To find a crystal among 12 point defects in crystals that contain nitrogen with a substitution energy of 2.80 eV (within 0.20 eV), I calculated candidates one at a time using SevenNet-l3i5 in SevenNet 0.13.0.

From earlier calculations, the change in volume per atom of each candidate is already known:

<table>
<tr><th>candidate</th><th>crystal structure</th><th>defect</th><th>change in volume (%)</th></tr>
<tr><td>ScTiN2</td><td>P4/mmm</td><td>Pb-doped, cell of 32 atoms</td><td>1.91</td></tr>
<tr><td>Hf2SN2</td><td>P6_3/mmc</td><td>P-doped, cell of 30 atoms</td><td>-0.05</td></tr>
<tr><td>Zr3N4</td><td>Fd-3m</td><td>C-doped, cell of 28 atoms</td><td>0.54</td></tr>
<tr><td>AlGa5P3N3</td><td>P3m1</td><td>C-doped, cell of 48 atoms</td><td>-0.28</td></tr>
<tr><td>Zr4Hf3N7</td><td>C2/m</td><td>F-doped, cell of 28 atoms</td><td>-0.03</td></tr>
<tr><td>Ga5InN6</td><td>Cm</td><td>O-doped, cell of 36 atoms</td><td>0.40</td></tr>
<tr><td>Hf5NbCN5</td><td>P3m1</td><td>Ti-doped, cell of 36 atoms</td><td>-0.30</td></tr>
<tr><td>HfTi4N5</td><td>R-3m</td><td>P-doped, cell of 40 atoms</td><td>2.30</td></tr>
<tr><td>SiGe2Sn3N8</td><td>Imm2</td><td>Al-doped, cell of 28 atoms</td><td>-1.05</td></tr>
<tr><td>MgSiN2</td><td>R-3m</td><td>Li-doped, cell of 28 atoms</td><td>-1.86</td></tr>
<tr><td>Al3GaIn2N6</td><td>Cm</td><td>C-doped, cell of 36 atoms</td><td>0.88</td></tr>
<tr><td>Ca3LiMgB3N6</td><td>R-3m</td><td>O-doped, cell of 28 atoms</td><td>0.71</td></tr>
</table>

Going by earlier results for point defects in crystals that contain nitrogen, those with a larger change in volume per atom mostly have a higher substitution energy. This guides which one to try.

For C-doped AlGa5P3N3, the first candidate, the calculation gives 1.01 eV. That is too low, so a crystal with a larger change in volume per atom comes next: O-doped Ga5InN6, whose change in volume per atom is 0.40 %. It gives -1.84 eV. Against expectation, O-doped Ga5InN6 lands further from the target, which shows that change in volume per atom isn't the only factor. Since the result is below the target, I picked P-doped HfTi4N5, with a larger change in volume per atom of 2.30 %, and got 2.80 eV. It falls within the tolerance, so the crystal has been found.